## Locating a crystal with a given volume per atom among crystals of space group P6_3/mmc

We search 12 crystals of space group P6_3/mmc for a volume per atom of 12.73 Å³, with a tolerance of 0.60 Å³, calculating one candidate at a time with r2SCAN+rVV10 in VASP 6.6.1.

The following table gives the known mean atomic mass for each candidate.

| candidate | mean atomic mass (u) |
|---|---|
| WTe2 | 146.3 |
| MgB | 17.6 |
| VTe2 | 102.0 |
| Mg3Sc | 29.5 |
| GaP | 50.3 |
| HfTe2 | 144.6 |
| Cu3P | 55.4 |
| SnC | 65.4 |
| WSe2 | 113.9 |
| Nb2Al3Ir | 76.5 |
| MgAgBO3 | 31.8 |
| KMgBO3 | 20.4 |

For crystals of space group P6_3/mmc, previous calculations suggest that the mean atomic mass and the volume per atom tend to rise together. We choose the next candidate on that basis.

The search begins with Mg3Sc, for which the result is 22.62 Å³.

The result is above the target, so we move to a crystal with a lower mean atomic mass. We choose MgB (17.6 u), which gives 13.11 Å³.

That matches the target of 12.73 Å³ within the tolerance, and the search is complete after two runs.